To find the share of Se replaced by S at which LiIn2BiSe2 (I-4m2) has a lattice parameter c of 17.64 Å (within 0.05 Å), I ran a series of PBEsol calculations with the unnamed code. Only 0, 25, 50, 75 and 100 % are available as settings for the runs.

Starting at 75 %, the calculation yields 17.16 Å. The result lies below the target, and a second run at 50 % is needed to see which way the value moves. It comes out at 17.42 Å. Following a linear estimate based on the last two runs, the target lies near 29 %. The nearest available choice, 25 %, gives 17.65 Å. This is close enough to the target of 17.64 Å, and the search ends after three runs.

To keep track of everything, I have put all the runs in one table, in the order they were done.

```
share replaced (%),c (Å)
75,17.16
50,17.42
25,17.65
```